This part of the work searches over pressure for Sn (diamond) until its density matches 5.75 g/cm³ to within 0.01 g/cm³, using r2SCAN calculations in the unnamed plane-wave code. Only 0, 0.5, 1, 1.5 and 2 GPa are open to us as settings for the runs.

We started at 0 GPa and got 5.57 g/cm³.

Our current value is too low, and pressure raises the density. That tells us which side to search, so the next setting was 0.5 GPa, giving 5.63 g/cm³.

Drawing a straight line through the last two results puts the target near 1.50 GPa. We ran the closest available setting, 1.5 GPa, and got 5.75 g/cm³.

This is close enough to the target of 5.75 g/cm³, and we stop after three runs.